## Which biaxial strain in the (001) plane gives Cu2GeSe3 (Imm2) the wanted strain normal to the plane

At which biaxial strain in the (001) plane does the strain normal to the plane of Cu2GeSe3 (Imm2) reach 1.0 %, within 0.1 %? This is answered with r2SCAN calculations in the unnamed plane-wave code. The accessible settings are limited to -1, -0.5, +0.5 and +1 %, and no intermediate values can be run.

A first run at −0.5 % yields 0.6 %.
Physically, a crystal that is stretched in a plane usually gets thinner across it. The value so far being too low, the next run uses −1 % and produces 1.2 %.
Since −1 % and −0.5 % are adjacent settings whose results enclose the target of 1.0 %, no further setting can be tried, and neither result is within the tolerance. The closest value is 1.2 %, from −1 %. By linear interpolation, the target would be reached at about −0.83 %.